At which biaxial strain in the (0001) plane does the band gap of MoTeSe (R3m) reach 0.44 eV, to within 0.02 eV? Calculations with PBE+D3(BJ) in VASP can answer that. The calculations can only be run at a fixed set of settings: 0, +1, +2 and +3 %.

To begin with, a calculation at 0 % yields 0.56 eV. With the first run at a limit of the range and its value too high, the remaining candidates all lie on one side. Trying +2 % next gives 0.50 eV. Closer, but not close enough. Pushing on to +3 % gives 0.40 eV. The two neighbouring settings +2 % and +3 % straddle the target of 0.44 eV, but neither result is close enough to count. The smaller miss belongs to +3 %, with 0.40 eV. Joining the two results with a straight line puts the target at about +2.6 %.